**Which pressure brings the lattice parameter c of Sc2AlGaO6 (Cm) to its target value**

For Sc2AlGaO6 (Cm) we set out to find the pressure at which its lattice parameter c reaches 5.80 Å, within 0.01 Å, by calculation with PBE in Quantum ESPRESSO. Only the settings 0, 2.5, 5 and 7.5 GPa were available for runs, and no values between them have been computed.

Our starting point was 0 GPa, where the calculation gave 5.84 Å. The value obtained so far was too high, and since pressure usually shortens the lattice parameters, the search moved to 2.5 GPa, which gave 5.80 Å. Since this is within the tolerance, the search was complete.